At which strain along [001] under uniaxial stress does the mean nearest-neighbour distance of NbW6 (Fmmm) reach 2.744 Å, within 0.001 Å? Calculations with PBE in VASP answer this. Only the values -1, -0.5, 0, +0.5 and +1 % can be sampled in the calculations.

At 0 %, the first run gives 2.752 Å. The value so far is too high. We know that stretching a crystal usually moves its atoms apart. The next run therefore used -1 %. It gave 2.740 Å. A straight line through the last two runs reaches the target at about -0.67 %. The nearest available setting is -0.5 %, which gives 2.746 Å. The results for -1 % and -0.5 % lie on either side of the target of 2.744 Å. These settings are neighbours. Neither is within the tolerance, so no setting fits. The nearest result is 2.746 Å, from -0.5 %. Between the two, a straight line reaches the target at about -0.67 %.